# Searching crystals of space group R3m that contain oxygen for a chosen band gap

The task is to pick from 9 crystals of space group R3m that contain oxygen the one whose band gap is 2.603 eV, to within 0.100 eV. Each candidate in turn is calculated with PBE, using GPAW 26.7.0. From earlier calculations, the candidates have these formation energies:

```
candidate    formation energy (eV/atom)
KNaPd4O6                         -0.745
Al3Fe3S4O4                       -1.136
Zn3SiO5                          -1.655
HfTiPb2O6                        -2.379
Al3Fe3Te4O4                      -0.640
Al3Fe3Se4O4                      -0.944
ZrTiSn2O6                        -2.349
PbZrO3                           -2.489
BaTiO2                           -2.077
```

Earlier results on crystals of space group R3m that contain oxygen show formation energy and band gap moving in opposite directions in most cases. So a higher formation energy points to a smaller band gap. PbZrO3 is tried first. Its band gap is 3.093 eV. This lies above the target. We move to a higher formation energy and pick BaTiO2 (-2.077 eV/atom). It gives 0.000 eV. A linear estimate from the last two points gives a formation energy of about -2.424 eV/atom. Of those left, HfTiPb2O6 comes nearest, with -2.379 eV/atom. It gives 2.610 eV. This crystal fits. No further candidate is needed.